The target is a formation energy of −0.10 eV/atom, within 0.02 eV/atom, among 10 crystals that contain molybdenum. The formation energy is obtained for one candidate at a time from PBE calculations in VASP.

The following table lists the volume per atom of the candidates, taken from earlier calculations.

```
candidate          volume per atom (Å³)
V2Mo3SiGe2 (Ibam)                 14.48
W4Mo (I4/m)                       16.09
Co21Mo2B6 (Fm-3m)                  9.81
Ta2MoSi6 (C222)                   14.31
MoTeS6 (P4/mmm)                   29.92
TiMo2 (Fmmm)                      15.92
Ta2WMo2 (Cm)                      16.74
NbMo3 (P4/mmm)                    16.31
YNi11Mo (Imm2)                    12.33
Ta2Nb2MoC5 (R-3m)                 11.07
```

In earlier results for crystals that contain molybdenum, the volume per atom and the formation energy mostly rise together: a larger volume per atom goes with a higher formation energy. This is used to select candidates.

The first crystal calculated is V2Mo3SiGe2, with the result −0.31 eV/atom. This is too low, so a crystal with a larger volume per atom is taken next: Ta2WMo2, whose volume per atom is 16.74 Å³. It gives −0.09 eV/atom. This crystal is therefore the one sought, and the search ends.